Using rSCAN in VASP 6.6.1, we calculated the degree of spin polarisation near the Fermi level of one candidate at a time, looking among 9 crystals of two elements for a value of 11 % within 2 %. Before these calculations, the crystal structures had been relaxed with r2SCAN. The table below listed the candidates with their mean atomic mass, which was known before the search began.

| candidate | mean atomic mass (u) |
|---|---|
| MnAs (NiAs type) | 64.93 |
| V3Si (P6_3/mmc) | 45.23 |
| MnSb (NiAs type) | 88.35 |
| CoCu (NiAs type) | 61.24 |
| CoRu (NiAs type) | 80.00 |
| MnBi (NiAs type) | 131.96 |
| MnP (NiAs type) | 42.96 |
| VO2 (P4_2/mnm) | 27.65 |
| VCu8 (I4/mmm) | 62.15 |

The choice was guided by earlier results for crystals of two elements: among them, a higher mean atomic mass mostly came with a lower degree of spin polarisation near the Fermi level.

Starting with CoRu, we found a degree of spin polarisation near the Fermi level of 3 %. The last value fell short of the target, so VCu8, with its lower mean atomic mass of 62.15 u, was calculated next, giving 24 %. Treating the last two results as lying on a straight line suggested a mean atomic mass of about 73.20 u, so MnAs, with 64.93 u, was calculated next, yielding 12 %. This crystal met the target within the tolerance, and the search ended after three runs.